AlN (P4_2/mnm): which share of Al replaced by Sc gives a band gap of 4.9 eV, to within 0.1 eV? Calculations with GLLB-SC in GPAW 26.7.0 should answer this. These calculations use geometries relaxed earlier with HSE06. Only 0, 25, 50 and 75 % can be run, and nothing else is available.

First run at 25 %: 5.3 eV.

Result above target, direction not yet known. A further run at 75 % gives 4.6 eV.

From a linear estimate the target lies at about 54 %. The run at 50 %, as near as is available, gives 4.7 eV.

The target of 4.9 eV lies between the results of the neighbouring settings 25 % and 50 %. Both fall outside tolerance, so the search stops here. 50 % is the nearer, at 4.7 eV. A straight line between them meets the target at roughly 42 %.